Searching crystals that contain indium for a given longitudinal speed of sound

There are 10 crystals that contain indium to choose from, and the goal is a longitudinal speed of sound of 5.873 km/s within 0.100 km/s. Candidates are calculated in turn with PBEsol in VASP 6.6.1. Earlier calculations already provide the volume per atom of all candidates:

| candidate | volume per atom (Å³) |
|---|---|
| LiIn2Ru (Heusler) | 16.59 |
| GaInPt (half-Heusler) | 19.57 |
| AlIn4Sb5 (I-4m2) | 33.55 |
| InPO4 (I4_1/amd) | 11.07 |
| In4NiAg (P4/mmm) | 21.15 |
| Sc2AlInN4 (P4/mmm) | 11.01 |
| InSb (zinc blende) | 34.67 |
| ScAlIn2O6 (R3) | 11.33 |
| ZnIn2S4 (I-4) | 23.40 |
| In3SbP2 (I-4m2) | 28.28 |

Among crystals that contain indium, a larger volume per atom has mostly gone with a lower longitudinal speed of sound in earlier results, so the next candidate is chosen accordingly.

Starting with AlIn4Sb5, the calculated longitudinal speed of sound is 3.666 km/s. To bring the value up, the next candidate has a smaller volume per atom: ZnIn2S4 (23.40 Å³). The result is 3.835 km/s. Since the value falls short, a candidate with a smaller volume per atom comes next. That is ScAlIn2O6 (11.33 Å³), which gives 7.026 km/s. A straight line through the last two results puts the target at a volume per atom of about 15.69 Å³. Of the remaining candidates, LiIn2Ru comes closest with 16.59 Å³, and it gives 4.499 km/s. No hit this time. The computed values point to a volume per atom between 11.33 Å³ and 16.59 Å³ for the crystal we are after, and no remaining candidate sits in that range. ScAlIn2O6 came closest with 7.026 km/s.